To find which of 11 crystals of space group C2/m reaches a longitudinal speed of sound of 8.9 km/s within 0.2 km/s, the candidates are calculated one after another with MACE 0.3.16 at the MACE-MPA-0 level.

For each of the candidates, the mean nearest-neighbour distance has already been calculated in earlier work, and these values are collected in the table below.

```
candidate      mean nearest-neighbour distance (Å)
Fe4NiPd2Pt                                    2.64
Ta4Co7Cu                                      2.51
Sc2Sn2O7                                      1.99
NiAg2Hg                                       2.72
GeSn3O8                                       1.99
Al4GeO8                                       1.81
HfSi2Ge4SnO16                                 1.88
Ti5CN4                                        2.11
Ba2SrSi6                                      2.70
Mg2FeB6                                       1.93
Ti4CrMoN6                                     2.08
```

Earlier results for crystals of space group C2/m show that those with a larger mean nearest-neighbour distance mostly have a lower longitudinal speed of sound, and this trend guided the choice of candidates. Calculated first, Fe4NiPd2Pt has a longitudinal speed of sound of 5.1 km/s. As the result falls short of the target, the search turns to a crystal with a smaller mean nearest-neighbour distance, namely Sc2Sn2O7 (1.99 Å), and obtains 5.9 km/s. The value lies below the target, which points to a candidate whose mean nearest-neighbour distance is smaller. For Al4GeO8, with 1.81 Å, the result is 8.8 km/s. This value matches the target of 8.9 km/s within the tolerance, so this crystal is the one sought.